Using PBEsol in the unnamed plane-wave code, we search for the biaxial strain in the (0001) plane at which the mean nearest-neighbour distance of WMo3N4 (P6_3mc) equals 2.1395 Å within 0.0008 Å. You can only run the calculation at the following settings: -2, -1, 0, +1 and +2 %.

The first run, at 0 %, gives 2.1355 Å. The current value is too low. We know that stretching a crystal usually moves its atoms apart. That points to +1 % as the next setting, and it gives 2.1390 Å. This lies within the tolerance of the target, so no further runs are needed.